Using the unnamed code at the r2SCAN level, we search for the shear strain between [110] and [001] at which the mean nearest-neighbour distance of TiO2 (rutile) equals 1.9438 Å within 0.0006 Å. The available runs are restricted to settings of 0, +1.8, +3.6 and +5.4 %.

At 0 %, the first result is 1.9479 Å. A result that is too high at the outermost setting leaves only one direction open. The subsequent run therefore used +3.6 %, for which the value was 1.9392 Å. A linear estimate from the last two runs gives about +1.7 %. The nearest setting that can be used is +1.8 %, yielding 1.9435 Å. The value thus meets the target of 1.9438 Å within the stated tolerance, and the search ends here after three runs.

A summary of all runs, arranged in the order in which they were made, is provided below.

| strain (%) | mean nearest-neighbour distance (Å) |
|---|---|
| 0 | 1.9479 |
| 3.6 | 1.9392 |
| 1.8 | 1.9435 |